Identification of a crystal with a given minimum optical phonon frequency among crystals of space group R3m

Among 12 crystals of space group R3m, one with a minimum optical phonon frequency of 118.46 cm⁻¹, within 4.00 cm⁻¹, was sought. The minimum optical phonon frequency was calculated for one candidate at a time with the unnamed code at the r2SCAN level. The volume per atom of each candidate is known from earlier calculations and is listed below.

\begin{tabular}{lr}
\hline
candidate & volume per atom (Å³) \\
\hline
AlGa4As2P3 & 21.3 \\
TiNbMoC2 & 12.2 \\
Zn3Be2SeS4 & 18.1 \\
GaB4AsP4 & 13.6 \\
In5Sb4As & 33.9 \\
TaMoN & 12.7 \\
AlInSbN & 21.6 \\
Cu3AsSe3S & 20.6 \\
AlIn3As2P2 & 25.7 \\
Ga3InBSb5 & 27.9 \\
B7Sb2As2P3 & 14.0 \\
MgZnO2 & 11.8 \\
\hline
\end{tabular}

In earlier results for crystals of space group R3m, candidates with a larger volume per atom mostly showed a lower minimum optical phonon frequency. The search is directed accordingly. The first candidate was GaB4AsP4, for which a minimum optical phonon frequency of 87.89 cm⁻¹ was obtained. Since the last result was too low, a candidate with a smaller volume per atom was taken. For MgZnO2 (11.8 Å³), 120.86 cm⁻¹ was obtained. This crystal meets the tolerance and is recorded as the result of the search, which required two runs.